We have 9 crystals that contain tungsten and want one whose band gap is 1.648 eV, plus or minus 0.020 eV. One candidate at a time, we calculate it with GLLB-SC in GPAW. We took the structures as relaxed with r2SCAN+rVV10 and then ran the calculations on them.

What we already know for every candidate is the mean atomic mass, listed here.

\begin{tabular}{lrr}
\hline
candidate & structure & mean atomic mass (u) \\
\hline
W2TeSe3 & P3m1 & 122 \\
WMoTeSe3 & Cm & 107 \\
WTe2 & P6\_3/mmc & 146 \\
WMo3Se8 & Pmm2 & 92 \\
WSe2 & P6\_3/mmc & 114 \\
W2Mo2Se7S & P3m1 & 95 \\
WCl6 & Im-3m & 57 \\
W2Te2SeS & P3m1 & 122 \\
W4TeS7 & R3m & 91 \\
\hline
\end{tabular}

The choice is guided by earlier results for crystals that contain tungsten, in which a higher mean atomic mass mostly came with a smaller band gap.

For the first run we take WMoTeSe3 and get 1.323 eV.

We're under the target, so the next candidate should have a lower mean atomic mass. WMo3Se8 has 92 u, and it comes out at 1.422 eV.

If we draw a straight line through the last two points, the target sits at a mean atomic mass near 58 u. The closest remaining candidate is WCl6, at 57 u, which gives 3.236 eV.

The linear estimate says a mean atomic mass of about 88 u. The best match left is W4TeS7, with 91 u, and it comes out at 1.648 eV.

That meets the target of 1.648 eV within the tolerance, so this crystal is the answer. The search took four runs.